Tuning the mean nearest-neighbour distance of ScGe2SbSe5 (single layer) by biaxial strain in its plane

At which biaxial strain in its plane does the mean nearest-neighbour distance of ScGe2SbSe5 (single layer) come to 2.7371 Å, within 0.0030 Å? The question is addressed by calculations with PET-OMat-S, carried out in UPET 0.3.1. Runs can be carried out at -3, -1.5, 0, +1.5 and +3 %, and at no other settings.

For the first run, at 0 %, the value obtained is 2.7667 Å. Given that stretching a crystal usually moves its atoms apart, and that the present value is too high, the setting −3 % follows. Its result is 2.7387 Å. In total two runs were needed, as this result falls within the tolerance.